Aim: find the biaxial strain in the (0001) plane at which In4As3P (R3m) has a mean nearest-neighbour distance of 2.6464 Å, within 0.0010 Å, using PBE+D3(BJ) in SIESTA. Calculations can be done at 0, +1.5, +3 and +4.5 % and at no other settings.

Starting at 0 % gives 2.6262 Å.

Stretching a crystal usually moves its atoms apart. With the current value too low, the next setting is +3 %, which yields 2.6462 Å.

With this result inside the tolerance, the search is complete.